**Adjusting pressure to reach a set density for Al2Ga2P3N (R3m)**

Calculations with MACE-MPA-0 in MACE 0.3.16 serve to determine the pressure at which Al2Ga2P3N (R3m) reaches a density of 3.409 g/cm³, within 0.010 g/cm³. The accessible settings are limited to 0, 1.5, 3 and 6 GPa, and no intermediate values can be run.

At 0 GPa, the first run gives 3.360 g/cm³. Physically, pressure raises the density. The value so far being too low, the next run uses 1.5 GPa and produces 3.414 g/cm³. The search is complete, since this value is within the tolerance.